# Search for the biaxial strain in the (0001) plane that yields a target mean nearest-neighbour distance in MoS2 (P6_3/mmc)

For MoS2 (P6_3/mmc), the biaxial strain in the (0001) plane yielding a mean nearest-neighbour distance of 2.392 Å to within 0.001 Å is sought. PBE+D3(BJ) calculations with GPAW are used for this purpose. Only the settings -1, 0, +1 and +2 % were accessible to the calculations.

The search is started at +2 %, where 2.414 Å is obtained. The value obtained so far was too high. Since stretching a crystal usually moves its atoms apart, the search was moved to +1 %, where 2.406 Å was obtained. A straight line through the last two runs reaches the target at about -0.8 %. The nearest available setting, -1 %, gives 2.393 Å. This result is within the tolerance, so the search was concluded.